### The strain along [0001] under uniaxial stress at which Cd4Hg2Se5S (P3m1) reaches the wanted uniaxial stress

In this part we want to find the strain along [0001] under uniaxial stress at which the uniaxial stress of Cd4Hg2Se5S (P3m1) reaches −0.40 GPa, within 0.08 GPa. To answer this we ran calculations with Stillinger-Weber in LAMMPS 22 Jul 2025. The calculations could be done at -1, -0.5, +0.5 and +1 % only.

The first run, at +0.5 %, gives 0.41 GPa. Since more stretching needs more tensile stress and our value was too high, it made sense to try −0.5 % next. That run gave −0.39 GPa. This is close enough to −0.40 GPa, and we are done after two runs.